Si2C3 (R3m): choice of pressure for a target change in volume per atom

At what pressure does the change in volume per atom of Si2C3 (R3m) reach −2.53 %, within 0.20 %? Calculations with r2SCAN in VASP answer this. No setting other than 3, 6, 9 and 12 GPa is open for a run.

The first run, at 9 GPa, gives −3.83 %.

The result is too low. With only one point, the direction is unknown. A second run at 3 GPa gives −1.37 %.

The last two points, joined by a straight line, meet the target at about 5.8 GPa. The closest setting on offer is 6 GPa. There the value is −2.64 %.

This lies close enough to the target of −2.53 %. The search stops after three runs.

The table below lists every run in chronological order.

```
pressure (GPa)  change in volume (%)
9                              −3.83
3                              −1.37
6                              −2.64
```